### Finding a crystal with a given maximum zone-centre phonon frequency without LO shift among crystals that contain aluminium

We seek, among 9 crystals that contain aluminium, a crystal with a maximum zone-centre phonon frequency without LO shift of 285.2 cm⁻¹. A deviation of 10.0 cm⁻¹ is accepted. Each candidate is calculated separately with PBE, using VASP 6.6.1. The bulk modulus of each candidate is known from earlier calculations. The values are listed below.

```
candidate           bulk modulus (GPa)
Al5As4P (Imm2)                      70
Al3Mo2 (I4/mmm)                    145
HfAl2SnO6 (P4/mmm)                 195
Sc5AlN6 (P31m)                     160
AlInBi2 (P3m1)                      34
AlNiCu (P3m1)                      133
Al2Ga2SbAs3 (R3m)                   58
AlInSbP (Pmm2)                      54
Sc2AlN3 (Immm)                     208
```

The choice is guided by a trend. For crystals that contain aluminium, those with a higher bulk modulus mostly show a higher maximum zone-centre phonon frequency without LO shift.

A first calculation, for Al2Ga2SbAs3, gives a maximum zone-centre phonon frequency without LO shift of 357.3 cm⁻¹. The result lies above the target. We therefore turn to a crystal with a lower bulk modulus: AlInBi2, at 34 GPa. Its value is 261.4 cm⁻¹. The last two results define a straight line. It reaches the target at a bulk modulus of about 40 GPa. Among those left, AlInSbP is closest, at 54 GPa, and gives 346.8 cm⁻¹. This search closes without a result after three runs. Its guiding rule and the values found so far point to a bulk modulus above 34 GPa and below 54 GPa. No candidate left untried lies in that window. The best approach was 261.4 cm⁻¹, for AlInBi2.